For LaIrGe (I4_1md) we ask which strain along [001] under uniaxial stress gives a volume per atom of 22.739 Å³ within 0.005 Å³. The answer comes from a series of r2SCAN calculations carried out in VASP. Only -1.6, -0.8, 0, +0.8 and +1.6 % can be chosen as settings for a run.

Our first calculation is at 0 %. It gives 22.716 Å³. At this point the value is too low. Recall that stretching a crystal usually gives it more volume. Following this, we move to +0.8 %, which gives 22.736 Å³. That is close enough. The setting we were looking for is +0.8 %, with 22.736 Å³, found in two runs.